We look for the share of Se replaced by I that brings the maximum gap near the Fermi level of Sb2Se3 (sheet) to 0.445 eV, within 0.002 eV, using WC calculations in SIESTA. All calculations start from crystal structures that LDA has already relaxed. We can compute the crystal only at 0, 5.56, 8.33 and 16.67 %.

The search opens at 8.33 % with a result of 0.442 eV. Too low. To find the direction, we add a run at 0 % and obtain 0.824 eV. Since the runs at 0 % and 8.33 % bracket the target, the next one goes to 5.56 %, which yields 0.446 eV. This one is within the tolerance, and the search finishes.